## Locating a wanted formation energy among crystals of three elements

Among 9 crystals of three elements, one with a formation energy of −0.858 eV/atom within 0.090 eV/atom is the goal. We compute the formation energy candidate by candidate with LDA in SIESTA. Previous calculations fix the volume per atom of every candidate. The table below gathers these results.

| candidate | structure | volume per atom (Å³) |
|---|---|---|
| CdCu2O4 | I4_1/amd | 11.387 |
| Si2Ge3Pb | I-4m2 | 24.050 |
| Ga4SbAs3 | Cm | 23.863 |
| BaSiO3 | cubic perovskite | 10.607 |
| ZrTi3S8 | P2/m | 18.282 |
| Zr5SiN6 | C2/m | 11.089 |
| ScAlAs2 | P4/mmm | 18.953 |
| HgCdTe2 | Pmc2_1 | 33.519 |
| GePb8C7 | P3m1 | 19.827 |

Earlier results for crystals of three elements show that those with a larger volume per atom mostly have a higher formation energy, and this guides the choice of the next candidate.

1. The search starts with ZrTi3S8, whose formation energy comes out at −1.632 eV/atom.
2. The value lies below the target, and Ga4SbAs3, with a larger volume per atom of 23.863 Å³, comes next. The calculation yields −0.242 eV/atom.
3. From the last two results, a linear estimate places the target at a volume per atom of about 21.390 Å³. We choose GePb8C7, whose volume per atom of 19.827 Å³ is nearest, and obtain 1.413 eV/atom.
4. Against expectation, GePb8C7 lands further from the target. The volume per atom alone does not govern the result, so we keep searching. To bring the result down, the next candidate is ScAlAs2, whose volume per atom of 18.953 Å³ is smaller. It gives −0.813 eV/atom.

This matches the target of −0.858 eV/atom, and the search stops after four runs.